## Matching the minimum direct gap of BN (single layer) to a target value through the biaxial strain in its plane

The biaxial strain in its plane at which the minimum direct gap of BN (single layer) reaches 4.64 eV, within 0.01 eV, is sought by calculations with PBE in CP2K. No settings other than 0, +0.75, +1.5 and +2.25 % were considered in the runs.

The search is started at +2.25 %, which gives 4.47 eV.

A value that is too low was obtained in the first run, which used the extreme setting. Only one side is therefore left, and +0.75 % is run next, giving 4.59 eV.

A linear estimate from the last two runs places the target at about +0.13 %, so the nearest available setting, 0 %, is used. It gives 4.64 eV.

The target of 4.64 eV is met within the tolerance, and the search is stopped.